### Finding which of the crystals that contain tellurium reach a wanted volume per atom

Here 14 crystals that contain tellurium are screened for a volume per atom of 21.8 Å³, within 0.5 Å³. The volume per atom of each candidate is computed separately with PBE in VASP.

The mean atomic mass of each candidate is already known and listed below.

<table>
<tr><th>candidate</th><th>structure</th><th>mean atomic mass (u)</th></tr>
<tr><td>Ga6SbPTe4</td><td>C2/m</td><td>90.1</td></tr>
<tr><td>Cd3Te2Se</td><td>P3m1</td><td>111.9</td></tr>
<tr><td>TaVTe8</td><td>P422</td><td>125.3</td></tr>
<tr><td>MgZn2HgTe4</td><td>Cm</td><td>108.3</td></tr>
<tr><td>Cd6HgTe6Se</td><td>Cm</td><td>122.8</td></tr>
<tr><td>AlAuTe2</td><td>I4/mcm</td><td>119.8</td></tr>
<tr><td>BeCdTeSe</td><td>R3m</td><td>82.0</td></tr>
<tr><td>MgPb2Te2Se</td><td>I4mm</td><td>128.8</td></tr>
<tr><td>Zn3CdTe2S2</td><td>P4/mmm</td><td>78.5</td></tr>
<tr><td>Zn4Te2SeS</td><td>R3m</td><td>78.5</td></tr>
<tr><td>ZnPb2Te3</td><td>I4/mmm</td><td>143.8</td></tr>
<tr><td>Pb3TeSe2</td><td>C2/c</td><td>151.2</td></tr>
<tr><td>Mg4Te2SeS</td><td>R3m</td><td>57.9</td></tr>
<tr><td>Ge2Sn4Te5Se</td><td>P3m1</td><td>111.4</td></tr>
</table>

For crystals that contain tellurium, earlier results link mean atomic mass and volume per atom. Those with a higher mean atomic mass mostly have a larger volume per atom. This relation guides the choice.

Beginning with TaVTe8, the calculated volume per atom is 29.8 Å³.

The result is above the target. The next candidate, Zn3CdTe2S2, has a lower mean atomic mass of 78.5 u and gives 22.0 Å³.

This crystal is therefore the one that was sought.